Target volume per atom of TiC (rock salt) reached through the uniaxial strain along z

At which uniaxial strain along z does the volume per atom of TiC (rock salt) come to 9.62 Å³, within 0.02 Å³? This is determined with LDA in the unnamed code. Calculations are available for -3, -2.5, -2, -1.5, -1, -0.5, 0, +0.5, +1 and +1.5 % only.

The first calculation, at 0 %, results in 9.67 Å³. It is known that stretching a crystal usually gives it more volume. As the current value is too high, -1.5 % is run next and gives 9.52 Å³. A straight line through the last two runs reaches the target at about -0.50 %. The nearest available setting, -0.5 %, gives 9.62 Å³. This result lies within the tolerance, so no further runs are made.

For reference, the runs are collected below in chronological order.

```
strain (%)  volume per atom (Å³)
0                           9.67
-1.5                        9.52
-0.5                        9.62
```